We determine, with MACE-MPA-0 in MACE, the pressure at which Hf2WSiO8 (P3m1) attains a mean nearest-neighbour distance of 1.7708 Å to within 0.0020 Å. The accessible settings are restricted to 0, 2, 4 and 8 GPa.

A first calculation at 0 GPa yields 1.7950 Å. With the value too high, the next step follows from physics: pressure usually brings the atoms closer together. Hence 2 GPa, giving 1.7827 Å. The last two results, joined by a straight line, meet the target near 3.9 GPa. At 4 GPa, the closest available setting, the value is 1.7717 Å. This meets the target of 1.7708 Å within tolerance, ending the search after three runs.